Setting share of P replaced by As for a target maximum zone-centre vibration frequency in B2PN (P3m1)

Which share of P replaced by As gives B2PN (P3m1) a maximum zone-centre vibration frequency of 959.06 cm⁻¹? The tolerance is 2.00 cm⁻¹. Runs with PBE in Quantum ESPRESSO 7.5 settle this. Only the settings 0, 33.3, 66.7 and 100 % are available for runs.

A first calculation at 66.7 % yields 944.69 cm⁻¹.

The value is too low. One run gives no direction. The second run, at 33.3 %, yields 958.71 cm⁻¹.

The tolerance is met. The search is complete after two runs.